Calculations with HSE06@PBE in GPAW tell us at which share of Se replaced by Te the band gap of Ga2SeS (single layer) equals 1.9 eV within 0.1 eV. We use crystal structures that r2SCAN relaxed beforehand. Only the settings 0, 25, 50, 75 and 100 % are available for a run, and the search stays within them.

We start at 50 % and obtain 2.2 eV. Too high, and with only one run we cannot yet choose a direction. At 25 %, the second run yields 2.8 eV. Since the value moves away from the target, the search continues on the other side at 100 % and finds 1.6 eV. A linear estimate gives about 81 %. Since 75 % is the nearest available setting, we run it and get 1.9 eV. This meets the target of 1.9 eV within the tolerance, after four runs in total.